The question was at which biaxial strain in the (0001) plane the band gap of Ga2TeSe (P-3m1) comes to 0.174 eV, within 0.030 eV. We answered it with r2SCAN+D3(BJ) calculations in GPAW. All structures were first relaxed with PBE+D3(BJ), a method other than the one used here. Runs can be performed at 0, +1.2, +2.4 and +3.6 %, and at no other setting.

At 0 %, the first calculation gave 0.614 eV.

Starting at the limit of the range, the first run gave too high a value. The remaining settings all lie on one side of it. Of these, +2.4 % comes next. Its run gives 0.187 eV.

This meets the tolerance. In total, the search required two runs.